## Finding the pressure that gives CsRbSr2I6 (P4/mmm) a chosen band gap

At which pressure does the band gap of CsRbSr2I6 (P4/mmm) reach 3.464 eV, within 0.010 eV? Calculations with PBEsol in GPAW answer this. Calculations are available only at 0, 1, 2 and 4 GPa.

The first run is made at 0 GPa. The result is 3.440 eV. A result that is too low at an extreme setting leaves settings on one side only. The search therefore continued with 1 GPa. This run gave 3.491 eV. The results for 0 GPa and 1 GPa lie on either side of the target of 3.464 eV. These two settings are neighbours, so no setting between them is available. Neither result is within the tolerance. The nearer one is 0 GPa, at 3.440 eV. A straight line between them gives about 0.5 GPa.